### Selecting among crystals of space group R3 by minimum direct gap

We seek, among 14 crystals of space group R3, a crystal whose minimum direct gap equals 4.84 eV to within 0.10 eV, calculating the minimum direct gap of each candidate in turn with CP2K 2026.2 using PBE. Before these calculations, all structures were relaxed using LDA. The table below gives the mean atomic mass of each candidate, which is known beforehand.

<table>
<tr><th>candidate</th><th>mean atomic mass (u)</th></tr>
<tr><td>Mg2GeSnO6</td><td>33.6</td></tr>
<tr><td>Li2TaNbO6</td><td>38.4</td></tr>
<tr><td>GaIn3O6</td><td>51.0</td></tr>
<tr><td>Mg2ZrGeO6</td><td>30.8</td></tr>
<tr><td>Sc2AlBiO6</td><td>42.2</td></tr>
<tr><td>Al3GaO6</td><td>24.7</td></tr>
<tr><td>Os4Si3Ge</td><td>114.7</td></tr>
<tr><td>LaScAlInO6</td><td>42.2</td></tr>
<tr><td>LaScAlBiO6</td><td>51.6</td></tr>
<tr><td>Sc2AlInO6</td><td>32.8</td></tr>
<tr><td>AlIn3O6</td><td>46.7</td></tr>
<tr><td>YSc2AlO6</td><td>30.2</td></tr>
<tr><td>ZrTiMn2O6</td><td>34.5</td></tr>
<tr><td>Sc2AlGaO6</td><td>28.3</td></tr>
</table>

Since earlier results for crystals of space group R3 show that those with a higher mean atomic mass mostly have a smaller minimum direct gap, the mean atomic mass of each candidate offered a guide to where its minimum direct gap would lie.

Mg2ZrGeO6 is taken as the first candidate and yields 4.27 eV.

Too low a result leads next to Al3GaO6, whose mean atomic mass of 24.7 u is lower, and the calculation gives 5.18 eV.

A straight line through the last two results puts the target at a mean atomic mass of about 27.0 u. Of the remaining candidates, Sc2AlGaO6 comes nearest with 28.3 u, and it gives 4.61 eV.

In this case the search was unsuccessful. Its guiding rule and the data gathered indicate that the wanted crystal would have a mean atomic mass between 24.7 u and 28.3 u. Because no untested candidate lies within that interval, the search stopped at this point, with Sc2AlGaO6's value of 4.61 eV as the nearest result.